The question here is which biaxial strain in the (100) plane sets the strain normal to the plane of BiSbTe2Se (C2/m) to 2.32 %, within 0.30 %, and we answer it with PBE+D3(BJ) calculations in VASP. Only the settings -3, -1.5, +1.5 and +3 % are open to calculation.

Our first run uses +3 % and returns -3.29 %.

So far the result is too low, and a crystal that is stretched in a plane usually gets thinner across it. The search therefore continues with -1.5 % and obtains 1.70 %.

Continuing in the same direction, we calculate at -3 % and get 3.39 %.

The target of 2.32 % lies between the results for -3 % and -1.5 %, two neighbouring settings, but neither result falls within the tolerance. The closer of the two is -1.5 %, with 1.70 %. A straight line between both results reaches the target at about -2.1 %.